## Finding the pressure that gives RbC8 (Fddd) a chosen lattice parameter b

For RbC8 (Fddd), the question is which pressure brings the lattice parameter b to 8.4280 Å, within 0.0080 Å. Runs with r2SCAN in VASP settle it. We are restricted to the settings 0, 4, 8 and 16 GPa, since these are the only ones for which calculations can be run.

We begin at 0 GPa and obtain 8.5841 Å.

It helps here to recall that pressure usually shortens the lattice parameters. The value obtained so far is too high, so the next run uses 8 GPa, on the side this indicates, and yields 8.5020 Å.

A straight line through the last two runs reaches the target at about 15.2 GPa. The nearest setting available is 16 GPa, which gives 8.4333 Å.

With this result inside the tolerance, the search is complete. It took three runs.

Taken together, the runs just described form the sequence shown in the table below.

| pressure (GPa) | b (Å) |
|---|---|
| 0 | 8.5841 |
| 8 | 8.5020 |
| 16 | 8.4333 |